The question here is at which share of Zr replaced by Ti the lattice parameter a of Zr (P6/mmm) reaches 4.901 Å, within 0.002 Å. We'll answer it with LDA calculations in Quantum ESPRESSO. The runs are limited to 0, 2.78, 5.56 and 11.11 %, with nothing in between.

Our first run is at 0 %, and it comes out at 4.920 Å.

Here the first run already used the outermost setting and landed too high. With only one side left to try, we take 5.56 %, and the result is 4.902 Å.

So we're within the tolerance, and that ends the search.